### Locating a given formation energy among crystals that contain aluminium

The question addressed was which of 10 crystals that contain aluminium would have a formation energy of -0.494 eV/atom with a tolerance of 0.050 eV/atom. Calculations with r2SCAN in GPAW were performed on one candidate at a time. For each candidate, the volume per atom obtained in earlier calculations is listed in the table that follows.

```
candidate    structure  volume per atom (Å³)
Al5Ga3As8           Cm                22.930
GaAlSb2         Pmc2_1                29.038
KHf2AlO6        P4/mmm                13.251
TaAlRhRu          P4mm                14.642
Al3GaOs2            C2                13.927
Al3In2As4P          Cm                24.433
Y2Sc2AlInN6         Cm                12.214
ScAl2GaN4        P-42m                11.710
ScAlN2          P4/mmm                10.039
Al6Sb2P3N         P3m1                21.460
```

Among crystals that contain aluminium, a larger volume per atom had been found mostly to go with a higher formation energy in earlier results. The search made use of this trend. For GaAlSb2, the first candidate, the calculated formation energy was -0.248 eV/atom. The value lay above the target, so the search moved to a smaller volume per atom. For Al3In2As4P, with 24.433 Å³, the calculation gave -0.537 eV/atom. The search concluded with Al3In2As4P, whose value of -0.537 eV/atom met the target.